At what biaxial strain in the (001) plane does the volume per atom of TiSn3Se7S (Pm) come to 24.671 Å³, within 0.030 Å³? To find out, we ran r2SCAN+rVV10 calculations in VASP at several settings. Only the settings -2.4, -1.6, -0.8 and 0 % are available for runs, so the search is limited to these.

At 0 %, the first calculation yields 25.054 Å³.

Our current value is too high. Physics points the way here: stretching a crystal usually gives it more volume. Following that, we moved to -0.8 % and obtained 24.896 Å³.

From a straight line through the previous two points, the target should lie at roughly -1.94 %. Running at the nearest setting, -1.6 %, gives 24.675 Å³.

The result is within the tolerance, which completes the search after three runs.